## In search of the right share of Sc replaced by Y: the transverse speed of sound of ScN (rock salt)

At which share of Sc replaced by Y does the transverse speed of sound of ScN (rock salt) reach 6.06 km/s, within 0.08 km/s? Calculations with PET-OMAD-S in UPET are used to answer this question. Calculations are available only at the following settings: 0, 25, 75 and 100 %.

Starting at 75 % gives a value of 4.75 km/s. Because the value is below the target and its trend is not yet known, the next run is placed at 100 %. It gives 4.50 km/s.

That moved away from the target. The search therefore turns to the opposite side, at 0 %, which yields 6.11 km/s. This meets the target within the tolerance, and three runs were needed in all.